The question is which of 10 films with (001) faces that contain tin has a work function of 4.309 eV, within 0.010 eV. The work function is calculated for one candidate at a time with PBE in Quantum ESPRESSO 7.5.

Here are the values of mean nearest-neighbour distance for the candidates, all from earlier calculations:

```
candidate       crystal structure                    film  mean nearest-neighbour distance (Å)
Sn4Sb(001)                      –  8 Å, Sb at the surface                               3.0719
InSn2(001)                   P2_1                   9.0 Å                               2.9745
SnP(001)                rock salt                  11.2 Å                               2.7122
Ni3Au2Sn2(001)               C2/m                   5.0 Å                               2.5632
CuAgSn(001)                I4/mmm                  12.8 Å                               2.7424
ZrSnO4(001)              I4_1/amd                   5.2 Å                               2.0405
Ni2CuSn(001)                 Cmcm                   4.3 Å                               2.5315
CuAuSn(001)                I4/mmm                   6.5 Å                               2.7424
PdSn4(001)                   Ccce                   9.8 Å                               2.7256
CuAuSn2(001)                 Pnnm                   4.4 Å                               2.6808
```

For films with (001) faces that contain tin, earlier results show that the work function is mostly smaller where the mean nearest-neighbour distance is larger, so the search follows that trend.

The search begins with InSn2(001), for which the work function is 3.858 eV. The value falls short, so the next choice is CuAgSn(001), whose mean nearest-neighbour distance of 2.7424 Å is smaller. Its result is 4.291 eV. A linear estimate from the last two results points to a mean nearest-neighbour distance of roughly 2.7328 Å. The nearest remaining crystal is PdSn4(001) (2.7256 Å), and its result is 4.267 eV. For PdSn4(001) the value went the wrong way despite the rule of thumb, which shows that the mean nearest-neighbour distance alone does not decide the outcome. Even so, the search goes on. Being too low, this calls for a candidate with a mean nearest-neighbour distance that is smaller. CuAuSn2(001), at 2.6808 Å, gives 4.302 eV. This crystal fits the requirement, so no further candidates need to be checked.